At which biaxial strain in the (0001) plane does the mean nearest-neighbour distance of ZrNbN2 (P-6m2) reach 2.2331 Å, within 0.0008 Å? We answer this with MACE-MPA-0 calculations in MACE. Keep in mind that runs are possible only at -1, -0.5, 0, +0.5 and +1 %.

At 0 %, the starting point, the result is 2.2414 Å.

So far the result is too high. We know that stretching a crystal usually moves its atoms apart, and this tells us which side to move to. The next setting is −1 %, and it gives 2.2335 Å.

This meets the target: at −1 % the result is 2.2335 Å, within range of 2.2331 Å, after two runs.